At which strain along [010] under uniaxial stress does the transverse strain of ZrO2 (P2_1/c) reach 0.510 %, within 0.070 %? We answer this with calculations using PBEsol in the unnamed plane-wave code. Runs are available at -1.5, -0.75, +0.75 and +1.5 % and at no other settings.

Our starting point is +0.75 %, which gives −0.355 %. The value so far is too low. We know that a crystal that is stretched in one direction usually shrinks across it, so the next setting to try is −0.75 %. It gives 0.364 %. We are closer but not there yet. A run further on, at −1.5 %, gives 0.720 %. This search does not succeed. The neighbouring settings −1.5 % and −0.75 % give results on either side of the target of 0.510 %, but both are outside the tolerance. The closer result belongs to −0.75 %, at 0.364 %. Joining the two results with a straight line, we would expect the target at about −1.06 %.